## Finding the biaxial strain in the (001) plane that gives Si2N2O (Cmc2_1) a target volume per atom

I look for the biaxial strain in the (001) plane at which the volume per atom of Si2N2O (Cmc2_1) comes to 11.421 Å³, within 0.030 Å³, using PBE in SIESTA 5.4.2. My calculations cover -3, -2, -1 and 0 % and nothing else.

My first run is at 0 % and yields 12.094 Å³.
The last result was too high. Since stretching a crystal usually gives it more volume, the target lies toward -1 %, and that run gave 11.864 Å³.
A straight line through the last two runs reaches the target at about -2.9 %. The nearest available setting is -3 %, which gives 11.409 Å³.
The run at -3 % gives 11.409 Å³ and meets the target of 11.421 Å³, after three runs in all.